## Finding a target minimum optical phonon frequency among crystals of space group P-43m that contain carbon

Among 12 crystals of space group P-43m that contain carbon, we look for a minimum optical phonon frequency of 247 cm⁻¹, to within 10 cm⁻¹, running PBE in VASP for one candidate after another. Each candidate's mean nearest-neighbour distance, known from earlier calculations, is shown in the table.

| candidate | mean nearest-neighbour distance (Å) |
|---|---|
| SnC7 | 1.718 |
| Si4GeC3 | 2.004 |
| SiSn3C4 | 2.034 |
| Ge5C3 | 2.104 |
| Si3C5 | 1.746 |
| Sn5C3 | 2.352 |
| GePb4C3 | 2.421 |
| Ge3C5 | 1.787 |
| GeSn4C3 | 2.303 |
| Si5C3 | 1.998 |
| GeC7 | 1.655 |
| SiC7 | 1.635 |

Among crystals of space group P-43m that contain carbon, earlier results show that a larger mean nearest-neighbour distance mostly goes with a lower minimum optical phonon frequency, and the choice follows this.

With Si3C5 as the starting point, the result is 378 cm⁻¹. Too high. Turning to a larger mean nearest-neighbour distance, the next candidate is Si5C3 (1.998 Å), which gives 247 cm⁻¹. The search ends here, after two runs: this crystal meets the target, 247 cm⁻¹.